A density of 5.89 g/cm³, within 0.01 g/cm³, was sought for ZnTe (zinc blende) by varying the biaxial strain in the (001) plane. All runs were performed with LDA in VASP. The settings available for the runs are limited to -1, -0.5, 0, +0.5 and +1 %.

At 0 %, the first calculation yielded 5.91 g/cm³. The result up to this point was too high. This, together with the fact that stretching a crystal usually lowers its density, led to +1 % being calculated next, and 5.86 g/cm³ was obtained. A straight line through the last two runs reaches the target at about +0.40 %. The nearest available setting, +0.5 %, gave 5.89 g/cm³. As this falls within the tolerance, no further settings were examined.

A complete list of the runs, arranged in order of execution, is given in the following table.

```
strain (%)  density (g/cm³)
0                      5.91
1                      5.86
0.5                    5.89
```